Target effective hole mass within crystals of space group P3m1 that contain nitrogen

Using PBEsol in GPAW 26.7.0, candidates from 11 crystals of space group P3m1 that contain nitrogen are calculated in turn to find an effective hole mass of 0.321 mₑ, within 0.010 mₑ.

Band gap of each candidate, from earlier calculations:

```
candidate    band gap (eV)
YScAl2In2N6          1.403
GaBN2                3.322
ScAl2In3N6           0.772
YScGaN3              0.735
AlBAsN               0.362
YScN2                1.157
ScAlGaN3             1.320
Al7InN8              1.421
Sc5Al3N8             1.320
ScAl3In2N6           0.752
AlB2PN2              0.563
```

For crystals of space group P3m1 that contain nitrogen, earlier calculations found a larger effective hole mass mostly where the band gap is larger. The next candidate is picked on that basis.

The first candidate is ScAlGaN3. Its effective hole mass comes out as 0.685 mₑ. Since the value is too high, AlBAsN is tried next for its smaller band gap of 0.362 eV. It gives 0.315 mₑ. That matches the target of 0.321 mₑ within the tolerance. Search done after two runs.